# Crystals that contain gallium: selection by band gap

Among 15 crystals that contain gallium, one is sought whose band gap lies within 0.10 eV of 1.30 eV. The band gap is obtained candidate by candidate from PBEsol calculations in the unnamed code.

The mean atomic mass of each candidate is already known and is listed below.

| candidate | structure | mean atomic mass (u) |
|---|---|---|
| GaInCu2Se4 | I-42m | 78.4 |
| Al3Ga2InAsP5 | Cm | 47.1 |
| LiGaSiSe4 | I-4 | 60.1 |
| Y2Sc2Ga2InN7 | Imm2 | 44.3 |
| Al3GaIn2P6 | P31m | 47.2 |
| AlGa2InAs4 | Amm2 | 72.6 |
| AlGaCu2O4 | P-3m1 | 36.0 |
| Al4GaSb5 | R3m | 78.6 |
| ScAl3Ga4O12 | P1 | 29.8 |
| GaInAsN | R3m | 68.4 |
| Ga4SbAsP2 | R3m | 67.2 |
| Sc2GaN3 | Cmc2_1 | 33.6 |
| TiGa3 | P4/mmm | 64.3 |
| AlGaAsP3 | P3m1 | 44.1 |
| Ga2CdS4 | I-4 | 54.3 |

For crystals that contain gallium, earlier calculations indicate that the band gap is mostly smaller where the mean atomic mass is higher. The selection of candidates follows this trend.

The first calculation, for Al4GaSb5, yields 0.63 eV.

The value lies below the target, so GaInAsN, whose mean atomic mass of 68.4 u is lower, is calculated next, giving 0.00 eV.

Contrary to the rule of thumb, GaInAsN lies further from the target, which shows that the mean atomic mass is not all that counts. With the result below the target, Al3Ga2InAsP5 follows, having a mean atomic mass of 47.1 u, which is lower. Its result is 1.34 eV.

The result falls within the tolerance of the target, so this is the crystal being sought.